Finding the biaxial strain in the (001) plane that gives HfWO5 (Pmm2) a target band gap

At which biaxial strain in the (001) plane does the band gap of HfWO5 (Pmm2) reach 0.230 eV, within 0.004 eV? We answer this with PBEsol calculations in VASP 6.6.1. Only -1, 0, +1 and +2 % can be chosen as settings for a run.

Our first calculation is at 0 %. It gives 0.198 eV.

That is too low, and from a single run we cannot tell which way to go. A second run at +1 % gives 0.228 eV. This matches the target of 0.230 eV within the tolerance, so the search stops after two runs.